## Protocol: finding a chosen minimum direct gap within a set of crystals that contain phosphorus

Target: a minimum direct gap of 1.62 eV, within 0.07 eV, among 10 crystals that contain phosphorus. Method: r2SCAN+D3(BJ) in GPAW, one candidate per run.

Earlier calculations give the formation energy for every candidate, as the following table shows.

| candidate | formation energy (eV/atom) |
|---|---|
| P8TeSe11 (P1) | -0.0440 |
| Al2AsP (R3m) | -0.6622 |
| GaP (R-3m) | -0.3539 |
| Ga3SbP2 (I-4m2) | -0.3487 |
| SiP (Cmc2_1) | -0.1697 |
| AlB3PN3 (Pmm2) | -0.6216 |
| MgCdPI (P3m1) | -0.6067 |
| B4PN3 (P-6m2) | -0.2996 |
| TiP2O6F2 (P-3m1) | -2.7294 |
| Pd3P2S8 (P-3m1) | -0.4353 |

For crystals that contain phosphorus, earlier results suggest that the formation energy and the minimum direct gap mostly move in opposite directions. Candidates with a higher formation energy are therefore expected to have a smaller minimum direct gap.

We start with SiP. Its minimum direct gap comes out as 1.52 eV. The value is too low, so the search turns to a lower formation energy: B4PN3, at -0.2996 eV/atom, gives 0.20 eV. With B4PN3 the value moved away from the target, contrary to the rule of thumb. The formation energy evidently does not decide everything, and the search goes on. Since the value is too low, the next crystal should have a lower formation energy. The choice is Al2AsP, at -0.6622 eV/atom, and it yields 2.62 eV. A straight line through the last two results puts the target at a formation energy of about -0.5124 eV/atom. Of the remaining candidates, Pd3P2S8 comes nearest (-0.4353 eV/atom), and it gives 1.82 eV. Joining the last two results by a straight line gives a formation energy of roughly -0.3786 eV/atom for the target. The nearest candidate left is GaP (-0.3539 eV/atom), and it gives 1.61 eV. This crystal is the one that was looked for, so the search ends here.